**Target Debye temperature within crystals of space group Pmn2_1**

The question is which of 14 crystals of space group Pmn2_1 reaches a Debye temperature of 143.02 K, within 10.00 K. Candidates are calculated one after another using MACE-MPA-0 in MACE. Each candidate and its mean nearest-neighbour distance, computed earlier:

```
candidate   mean nearest-neighbour distance (Å)
VWO5                                     1.8373
Co2W2BP                                  2.2332
AlGaPN                                   2.0449
HfWO5                                    1.9189
HfTaN                                    2.1986
Ga2PN                                    2.0940
Pd2SiGe                                  2.4937
ZrIr2MoSi2                               2.5018
In2TeSe                                  2.7386
AgIrGe2                                  2.5150
VMnP2                                    2.3393
TaVO4                                    1.9257
CoRuSiGe                                 2.3789
CoPtGe2                                  2.4243
```

Earlier results for crystals of space group Pmn2_1 show that those with a larger mean nearest-neighbour distance mostly have a lower Debye temperature. This guides the choice.

A first calculation for Pd2SiGe gives 323.02 K. The value lies above the target. A larger mean nearest-neighbour distance is called for, and In2TeSe, at 2.7386 Å, gives 137.03 K. This is the crystal sought, and the search ends.